### Setting the biaxial strain in the (001) plane to hit a target maximum zone-centre phonon frequency without LO shift for Al3InP4 (P-43m)

The question was which biaxial strain in the (001) plane brings the maximum zone-centre phonon frequency without LO shift of Al3InP4 (P-43m) to 426.2 cm⁻¹, give or take 0.7 cm⁻¹. I answered it with PBEsol runs in GPAW. Keep in mind that the settings are limited to -0.5, 0, +0.5 and +1 %.

First I tried +0.5 %. The result was 421.8 cm⁻¹.

The value was too low. With one point I didn't know the direction, so I tried 0 %. That gave 424.3 cm⁻¹.

A straight line through the last two runs reaches the target at about -0.38 %. The nearest available setting is -0.5 %. It gave 427.8 cm⁻¹.

The search ends without a match. The target of 426.2 cm⁻¹ lies between the results for -0.5 % and 0 %, which are neighbouring settings. Both miss the tolerance. -0.5 % comes closest, with 427.8 cm⁻¹. A line between the two points gives about -0.27 %.